Selecting a crystal from crystals of space group C2/m by its band gap

Among 13 crystals of space group C2/m, a crystal with a band gap of 0.84 eV is sought, with a tolerance of 0.09 eV. Each candidate is calculated in turn, using PBE+D3(BJ) in the unnamed plane-wave code.

The candidates and their known mean atomic masses are listed below.

```
candidate,mean atomic mass (u)
PtSnTe4,137.4
SbBr3,90.4
Bi2IBr,156.2
GePbF8,43.2
HfSnSeS3,78.7
Pt3Se4S2,107.2
PtSnSe4,104.9
WSeS,98.3
NbS2Br2,63.4
LiAsF4,26.3
PtSnS4,73.7
Hf3Se2S4,91.3
Pt3Te4Se2,139.3
```

For crystals of space group C2/m, earlier results link mean atomic mass and band gap. Those with a higher mean atomic mass mostly have a smaller band gap. This relation guides the choice.

1. LiAsF4 is calculated first. The result is 2.65 eV.
2. The result is above the target. The next candidate, WSeS, has a higher mean atomic mass of 98.3 u and gives 0.88 eV.

With this result, the target of 0.84 eV is met within the tolerance. The crystal sought has thus been found.